Which of the crystals that contain oxygen has the density I was after

I searched 9 crystals that contain oxygen for a density of 4.75 g/cm³, with a tolerance of 0.20 g/cm³, calculating one candidate at a time with optPBE-vdW in VASP.

These are the candidates and their mean atomic mass, which I already had.

\begin{tabular}{lrr}
\hline
candidate & structure & mean atomic mass (u) \\
\hline
HfO2 & rutile & 70 \\
CdO & rock salt & 64 \\
Cu2O & Pn-3m & 48 \\
NiO & rock salt & 37 \\
Al2O3 & R-3c & 20 \\
MgO2 & Pa-3 & 19 \\
TiO2 & P4\_2/mnm & 27 \\
Al2O3 & R-3 & 20 \\
HfO2 & P4\_2/mnm & 70 \\
\hline
\end{tabular}

For crystals that contain oxygen, earlier results show that those with a higher mean atomic mass mostly have a higher density, so I used that to guide the choice.

The first run, on Al2O3 (R-3), gives 3.68 g/cm³.

That is too low. The next candidate has a higher mean atomic mass. It is TiO2, at 27 u, and it gives 4.13 g/cm³.

A linear estimate from the last two results gives a mean atomic mass of roughly 37 u, so I went with NiO (37 u), the closest left, and got 6.61 g/cm³.

I'm wrapping this up after three runs without finding a suitable crystal. The results and the search rule both put the mean atomic mass I need between 27 u and 37 u, with 4.75 g/cm³ as the goal. Of the remaining candidates, none lies in that interval. The best I have is TiO2, which came out at 4.13 g/cm³.